# Selection of a crystal by minimum direct gap from crystals that contain gallium

The task was to identify which of 12 crystals that contain gallium has a minimum direct gap of 1.953 eV within 0.050 eV. The minimum direct gap was computed successively for individual candidates with r2SCAN+D3(BJ) in VASP 6.6.1.

The volume per atom of each candidate, known from earlier calculations, is listed in the following table.

\begin{tabular}{lrr}
\hline
candidate & structure & volume per atom (Å³) \\
\hline
Ga2AsP & P-4m2 & 21.206 \\
Ga2SeS & Cm & 23.245 \\
GaInS2 & P6\_3mc & 23.827 \\
GaBAsN & Amm2 & 16.305 \\
AlGaO3 & R3m & 10.025 \\
GaTe & R3m & 30.351 \\
Ga3InSe3S & P3m1 & 24.897 \\
ZnGa2S4 & R-3m & 20.006 \\
Ga2In4TeSe5 & Cm & 28.838 \\
GaIn3Se2S2 & R3m & 26.590 \\
AlGaIn2As4 & Pmm2 & 25.148 \\
Ga4TeSe3 & P2/m & 26.036 \\
\hline
\end{tabular}

Among crystals that contain gallium, a larger volume per atom has mostly been found together with a smaller minimum direct gap in earlier results, and the selection of candidates was guided accordingly.

The calculation for GaInS2, taken first, gives 1.501 eV.

To raise the result, we selected a crystal with a smaller volume per atom: ZnGa2S4, at 20.006 Å³. Its calculation yields 1.707 eV.

Fitting a straight line to the last two points, the target corresponds to a volume per atom near 15.443 Å³. GaBAsN, at 16.305 Å³, is the nearest candidate left and yields 1.971 eV.

This agrees with the target of 1.953 eV within the tolerance, so this crystal is the one sought, identified after three runs.